The pressure needed for a set lattice parameter c of AlBAsN (R3m)

Goal: the pressure at which AlBAsN (R3m) has a lattice parameter c of 16.128 Å, within 0.010 Å. Calculations with PBEsol in CP2K 2026.2. Settings other than 0, 2, 4 and 6 GPa cannot be run.

Beginning at 0 GPa: 16.340 Å.

So far the value is too high. It is known that pressure usually shortens the lattice parameters, so the next run uses 2 GPa and gives 16.265 Å.

The last two points, joined by a straight line, give about 5.7 GPa. Closest available is 6 GPa, giving 16.129 Å.

The target of 16.128 Å is met within tolerance, so the search stops here.